Candidates: 13 crystals that contain bismuth. The formation energy of each is calculated in turn with PBEsol in VASP 6.6.1 until one reaches −1.64 eV/atom within 0.08 eV/atom. Volume per atom for each candidate, from earlier calculations:

```
candidate,structure,volume per atom (Å³)
Sr2CaBi2,P-3m1,37.50
BiVO4,I4_1/amd,14.25
BiSbO4,P2_1/c,14.76
ScTiRuBiO6,R3,12.00
Zr2FeBiTe2,P-4m2,22.17
Ca2RuBiO6,Fm-3m,14.19
NaYBi6,P4/mmm,29.05
Hg2BiI,P3m1,33.70
InCu2Au2Bi,I4mm,18.51
Cs2NaBiCl6,Fm-3m,31.49
InBiOF5,C2/m,14.63
MgHgBi,P4/nmm,25.06
TlBiTeSe,C2/m,31.02
```

Within crystals that contain bismuth, earlier results link a larger volume per atom to a higher formation energy in most cases. The selection relies on this.

1. The search starts with ScTiRuBiO6, which gives −2.16 eV/atom.
2. The last value is too low. Moving to a larger volume per atom, the next candidate is BiSbO4, with 14.76 Å³. It gives −1.36 eV/atom.
3. A straight line through the last two results places the target at a volume per atom of about 13.79 Å³. Of the remaining candidates, Ca2RuBiO6 is nearest, at 14.19 Å³, and gives −1.68 eV/atom.

The target of −1.64 eV/atom is met by this crystal, and the search stops here.